## Target density for GaInO3 (C2/m): a scan over pressure

This search looks for the pressure that brings the density of GaInO3 (C2/m) to 6.19 g/cm³. A deviation of up to 0.02 g/cm³ is accepted. All runs use PET-OMat-S+D3(BJ) in UPET 0.3.1. The set of possible settings was limited to 0, 2.5, 5 and 10 GPa.

The first run, at 0 GPa, gives 6.12 g/cm³. The value obtained so far is too low. Since pressure raises the density, the search moves to 2.5 GPa. This run gives 6.24 g/cm³. Neither 0 GPa nor 2.5 GPa gives a result within the tolerance. Their results lie on opposite sides of the target of 6.19 g/cm³. The closest value is 6.24 g/cm³, from 2.5 GPa. Linear interpolation between them gives approximately 1.5 GPa.